We looked for the biaxial strain in the (10-10) plane at which the density of NbMo3N4 (P-6m2) comes to 8.771 g/cm³, allowing a tolerance of 0.020 g/cm³. Each run used PET-OMat-S in UPET. Bear in mind that we can only look at -2, -1, 0, +1 and +2 %, since those are the settings for which runs can be done here.

Starting from -2 %, the first result is 9.000 g/cm³.

The value so far is too high. Since stretching a crystal usually lowers its density, the next setting to try is -1 %, which gives 8.889 g/cm³.

A straight-line estimate through the last two runs lands at about +0.1 %. Since 0 % is the nearest available setting, that was run next, giving 8.777 g/cm³.

That meets the target within the tolerance, which ends the search after three runs.